## Tuning the lattice parameter a of ThCu2 (P6/mmm) by share of Cu replaced by Co

We want to find the share of Cu replaced by Co at which the lattice parameter a of ThCu2 (P6/mmm) reaches 4.343 Å, within 0.005 Å. To answer this, we run calculations with r2SCAN in the unnamed code. Only the settings 0, 4.17, 8.33 and 16.67 % are open to us for calculations.

We begin with a run at 8.33 %, which gives 4.311 Å.

The value lies below the target. Since a single run does not tell us the direction, we try 16.67 % next and obtain 4.263 Å.

From a linear estimate based on the last two runs, we expect the target near 2.8 %. We run at 4.17 %, the closest available setting, and obtain 4.340 Å.

The search stops here, with three runs in total, because this value matches 4.343 Å closely enough.